The target is a mean nearest-neighbour distance of 2.0453 Å for LaYMgO4 (I4mm), with an accepted deviation of 0.0009 Å. The required pressure is found from a series of PBEsol calculations in VASP. The available settings are limited to 0, 2, 4 and 6 GPa, and no runs are possible at other values.

A first calculation at 0 GPa yields 2.0630 Å. So far the result is too high. It is known that pressure usually brings the atoms closer together. The search is therefore moved to 4 GPa, and 2.0514 Å is obtained. A linear estimate places the target at about 6.1 GPa. Since 6 GPa is the nearest setting available, the next run is made there, with a result of 2.0458 Å. The search therefore ends, the target of 2.0453 Å having been reached within the tolerance after three runs.